We determine the share of Al replaced by Zn at which the maximum gap near the Fermi level of Al5Sb2P3 (I-4m2) reaches 0.795 eV within 0.020 eV, using PBEsol calculations in VASP. Within this study, simulations are restricted to 0, 4, 10 and 20 %.

Starting from 10 %, the result is 0.661 eV. The value falls short of the target. Since a single run gives no direction, we try 4 % next, obtaining 0.740 eV.

The last step went the right way but not far enough, so 0 % is next. It gives 0.800 eV. Agreement with the target of 0.795 eV is within the tolerance, which concludes the search after three runs.